### Identification of a crystal of prescribed Fermi velocity among crystals that contain indium

Calculations with PBE+D3(BJ) in VASP 6.6.1 were performed for one candidate at a time, in order to identify among 10 crystals that contain indium one whose Fermi velocity is 1.97 ×10⁵ m/s, within 0.40 ×10⁵ m/s.

The mean nearest-neighbour distance of each candidate, as known from earlier calculations, is listed in the following table.

| candidate | structure | mean nearest-neighbour distance (Å) |
|---|---|---|
| InTe | rock salt | 3.093 |
| InP | P4/nmm | 2.682 |
| AlInO2 | P4/mmm | 2.069 |
| ScInGeS | P3m1 | 2.592 |
| LiIn | P4/mmm | 2.881 |
| InHgSeS | P-6m2 | 2.701 |
| InCuSeS | P3m1 | 2.393 |
| InAuAsI | P3m1 | 2.720 |
| InAg | WC type | 2.940 |
| InCuNF | R3m | 2.255 |

The selection was guided by earlier results for crystals that contain indium, in which a larger mean nearest-neighbour distance is mostly accompanied by a higher Fermi velocity.

First, ScInGeS was calculated, yielding a Fermi velocity of 2.77 ×10⁵ m/s. The target having been exceeded, InCuNF was chosen for its smaller mean nearest-neighbour distance of 2.255 Å. Its calculation gave 1.92 ×10⁵ m/s. Since the result corresponds to the target of 1.97 ×10⁵ m/s, this crystal was taken as the one sought.